# Which pressure gives Bi2S2O (P4/nmm) the density we want?

For Bi2S2O (P4/nmm), the aim is a density of 7.7 g/cm³, within 0.1 g/cm³. The question is what pressure gets there, and rev-vdW-DF2 calculations in VASP 6.6.1 answer it. Here the choice is restricted: a run can be set up at 0, 2, 4 and 8 GPa, but nowhere else.

To begin with, a calculation at 4 GPa yields 8.0 g/cm³. The result so far is too high, and physics points the way: pressure raises the density. Moving accordingly to 0 GPa gives 7.5 g/cm³. A linear estimate puts the target at about 1.6 GPa. With 2 GPa as the closest available setting, the calculation returns 7.8 g/cm³. Close enough: the search is complete.

Here are all of those runs side by side, in the order in which they were carried out.

| pressure (GPa) | density (g/cm³) |
|---|---|
| 4 | 8.0 |
| 0 | 7.5 |
| 2 | 7.8 |